Search among crystals of space group Fd-3m for a target minimum direct gap

The question for this part of the work was which of 8 crystals of space group Fd-3m reaches a minimum direct gap of 0.462 eV, within 0.100 eV. We answered it with LDA calculations in FLEUR MaX-R8.1, one candidate after another. All calculations start from structures that had previously been relaxed with r2SCAN. The table below gives the mean atomic mass of each candidate, which was known before the search began.

```
candidate  mean atomic mass (u)
SnO2                      50.24
Sc2Ti2O7                  27.06
Lu2Si2O7                  47.10
La2Ti2O7                  44.14
Sn3N4                     58.88
SnS2                      60.94
Si3N4                     20.04
HfS2                      80.87
```

Within crystals of space group Fd-3m, earlier results show the mean atomic mass and the minimum direct gap moving in opposite directions for the most part, with a higher mean atomic mass mostly meaning a smaller minimum direct gap, and this informed the order of the search.

The search opened with SnO2, which gave 1.883 eV. That was higher than wanted, so the search continued with SnS2, which has a higher mean atomic mass at 60.94 u. Its result was 1.092 eV. The result was too high. We therefore chose a candidate with a higher mean atomic mass, HfS2 with 80.87 u, and obtained 0.445 eV. The search therefore stopped with this crystal as the one being looked for.